Which of the crystals that contain indium has the wanted effective electron mass

The task is to find which of 15 crystals that contain indium has an effective electron mass of 0.126 mₑ, within 0.020 mₑ. We calculate the effective electron mass for one candidate at a time with PBEsol in VASP 6.6.1.

Here are the band gaps of the candidates, all from earlier calculations.

```
candidate       structure  band gap (eV)
Ga3InN4              Amm2           0.78
GaInAsP        I2_12_12_1           0.38
Sc4AlIn3N8             Pm           1.09
InBN2                 R3m           0.82
Sc4Ga3InN8           P2/m           0.79
Al4InSb4P             I-4           1.14
AlIn2AsP2            Imm2           0.99
YGaIn2N4               Pm           0.65
Al2In3As5            Imm2           0.41
YSc2In2N5              P1           1.38
ScAl4Ga2InO12          Pm           2.90
InPbI3               Cmcm           1.64
LuGaIn2O6              R3           2.15
Ca2YInSe5          Cmc2_1           1.32
InPS4                 I-4           2.27
```

For crystals that contain indium, earlier results suggest that the band gap and the effective electron mass rise together: a larger band gap mostly means a larger effective electron mass. The choice of candidate follows this rule. We start with Al2In3As5, which gives 0.035 mₑ. The value is below the target, so we go to a larger band gap. InBN2, with 0.82 eV, gives 0.170 mₑ. A linear estimate from the last two results points to a band gap of roughly 0.69 eV. The closest candidate left is YGaIn2N4, at 0.65 eV, which gives 0.119 mₑ. With this result, the crystal we were after has been found.